Matching a wanted volume per atom within crystals of space group Pmm2 that contain nickel

Which of these 10 crystals of space group Pmm2 that contain nickel has a volume per atom of 10.63 Å³, within 0.10 Å³? The volume per atom is calculated for one candidate at a time with PBEsol in VASP.

For guidance, here is the known mean atomic mass of each candidate.

| candidate | mean atomic mass (u) |
|---|---|
| Fe3Co4Ni5 | 58 |
| In5Ni6Cu | 82 |
| NiCu4Ag3 | 80 |
| CoNiRu2 | 80 |
| Fe4Co3Ni | 57 |
| Fe2CoNi | 57 |
| CoNi6Pt | 76 |
| NiPtSiGe | 89 |
| FeCo3Ni3Pt | 75 |
| Ni2Cu3AgSn2 | 82 |

We can use a trend seen before in crystals of space group Pmm2 that contain nickel: a higher mean atomic mass mostly comes with a larger volume per atom. It points to the next candidate.

The search opens with Ni2Cu3AgSn2, whose volume per atom is 14.05 Å³. The result is too high. We move to Fe3Co4Ni5, whose mean atomic mass is lower at 58 u, and get 10.57 Å³. This is the crystal we were looking for, so the search stops here.